At what biaxial strain in the (001) plane does the band gap of SiGe2SnO8 (P2/m) come to 1.79 eV, within a tolerance of 0.01 eV? Calculations with PBEsol in VASP are used to find out. Calculations for this entry are available only at -1, -0.5, 0, +0.5 and +1 %.

A first calculation at 0 % returns 1.72 eV. Since the result is too low and one run cannot indicate the direction, -1 % is tried next, with the result 1.88 eV. Taking a straight line through the previous two runs, the target falls at about -0.44 %, and the closest setting that can be used, -0.5 %, produces 1.79 eV. The value is close enough to the target of 1.79 eV, which ends the search after three runs.